Finding the shear strain between [001] and [010] that gives TiRuO4 (Cmmm) the wanted mean nearest-neighbour distance

This page tracks a search: what shear strain between [001] and [010] brings the mean nearest-neighbour distance of TiRuO4 (Cmmm) to 1.982 Å, to within 0.001 Å? The calculations use CHGNet 0.3.0 in the chgnet package. The workflow accepts only 0, +1.2, +2.4 and +3.6 % as settings, so the answer has to come from this list.

We start at +2.4 % and get 1.967 Å.

The result falls short, and a single run does not tell us which way to move. A run at 0 % gives 1.981 Å.

This lies within the tolerance, so the search stops here after two runs.